Biaxial strain in the (110) plane required for a given mean nearest-neighbour distance of Co2SiO4 (spinel)

For Co2SiO4 (spinel), the biaxial strain in the (110) plane is varied until the mean nearest-neighbour distance equals 1.770 Å within 0.001 Å. Each run uses rigid-ion Morse in LAMMPS. The available settings are restricted to 0, +0.8, +1.6 and +2.4 %.

The first run, at +1.6 %, gives 1.777 Å.

With the result too high, the search turns to the side indicated by physics: stretching a crystal usually moves its atoms apart. Accordingly, 0 % is run next and returns 1.770 Å.

With this result inside the tolerance of the target, the search is complete.